This search varies the biaxial strain in the (110) plane for SiGe (zinc blende) until its maximum zone-centre phonon frequency without LO shift comes within 1 cm⁻¹ of 389 cm⁻¹. Each run uses PBE in CP2K. Runs are possible only at 0, +1.2, +2.4 and +3.6 %.

Starting at 0 %, the calculation returns 400 cm⁻¹. The first run uses the setting at one end of the range and gives a value that is too high. Only settings on one side remain, so +1.2 % comes next. It gives 396 cm⁻¹. A straight line through the last two runs reaches the target near +3.3 %. The nearest available setting is +3.6 %, which gives 386 cm⁻¹. A straight line through the last two results puts the target at roughly +2.9 %. At +2.4 %, the nearest setting available, the value is 391 cm⁻¹. The search ends without a match. The target of 389 cm⁻¹ lies between the results for +2.4 % and +3.6 %, two neighbouring settings, yet both miss by more than the tolerance. +2.4 % comes closest and gives 391 cm⁻¹. Linear interpolation puts the target at about +2.9 %.